Density of crystals of space group R-3m that contain arsenic: selection of a candidate

Among 13 crystals of space group R-3m that contain arsenic, one with a density of 5.1 g/cm³ within 0.3 g/cm³ is sought. Each candidate is calculated separately using PET-MAD-S 1.6 in UPET.

Known values of mean atomic mass for each candidate are given in the table.

| candidate | mean atomic mass (u) |
|---|---|
| Ca6As3P | 49.6 |
| SrSn2As2 | 95.0 |
| Pb6As3P | 149.9 |
| AgSn2As2 | 99.0 |
| Na4AsF | 31.0 |
| Hg6As3P | 145.9 |
| Zr2Hf2AsC3 | 81.3 |
| Ca2AsI | 70.5 |
| Cd6As3P | 93.0 |
| B6As | 20.0 |
| Zn6As3P | 64.8 |
| ScGaAs2 | 66.1 |
| LiSn2As2 | 78.8 |

For crystals of space group R-3m that contain arsenic, earlier results indicate that the density is mostly higher when the mean atomic mass is higher. This rule guided the next choice. The first candidate is Hg6As3P, with a density of 9.2 g/cm³. The result is too high, so a crystal with a lower mean atomic mass is chosen next: LiSn2As2, with 78.8 u. It gives 5.6 g/cm³. A straight line through the last two results puts the target at a mean atomic mass of about 69.5 u. Of the candidates left, Ca2AsI comes nearest, with 70.5 u, and it gives 3.8 g/cm³. Based on the results and the rule used to guide the search, the crystal sought should have a mean atomic mass between 70.5 u and 78.8 u. None of the remaining candidates falls within these limits, so the search was stopped. The nearest value came from LiSn2As2 (5.6 g/cm³).